Finding the biaxial strain in the (001) plane that gives Yb2SO (P4/mmm) a chosen density

Our goal: tune the biaxial strain in the (001) plane until the density of Yb2SO (P4/mmm) comes to 8.734 g/cm³, to within 0.030 g/cm³. Each run is a PBE calculation done in VASP. The settings we can run are -2, -1, 0, +1 and +2 %, and those are the only ones available to us.

The first run is at 0 %, and it gives 8.867 g/cm³.

Here the physics tells us where to go: stretching a crystal usually lowers its density. Our value is too high, so we step to +1 % and get 8.717 g/cm³. That is within the tolerance of the target, so the search ends here.